### Which crystal fits? A target effective electron mass among crystals that contain aluminium

The task is to find a crystal among 12 crystals that contain aluminium whose effective electron mass is 0.23 mₑ. A deviation of 0.02 mₑ is allowed. We calculate one candidate after another with GLLB-SC in GPAW. The crystal structures were relaxed beforehand with PBEsol. We start from known values. The table shows the band gap of each candidate, taken from earlier calculations.

| candidate | band gap (eV) |
|---|---|
| Cs2AlAgF6 (Fm-3m) | 7.09 |
| AlGaAsP (P3m1) | 2.00 |
| LiAlTe2 (I-42d) | 3.95 |
| Al2Se3 (R3) | 2.81 |
| GaAl3As4 (P-43m) | 1.90 |
| ScAl2N3 (P3m1) | 5.43 |
| YAl2Ga4InN8 (Pm) | 2.69 |
| Al4Ga4AsP7 (P3m1) | 1.98 |
| AlP (wurtzite) | 3.29 |
| ScAlN2 (P4/mmm) | 2.25 |
| GaAlN2 (Cm) | 4.66 |
| Al3GaSb4 (P-43m) | 0.89 |

The choice is guided by earlier results for crystals that contain aluminium. In those, the band gap and the effective electron mass mostly increase together. A larger band gap therefore points to a larger effective electron mass.

The first candidate is LiAlTe2. Its effective electron mass comes out as 0.39 mₑ. We are above the target. Next is YAl2Ga4InN8, with a smaller band gap of 2.69 eV. Its result is 0.22 mₑ. The value agrees with 0.23 mₑ within the tolerance. So this crystal is the one we wanted.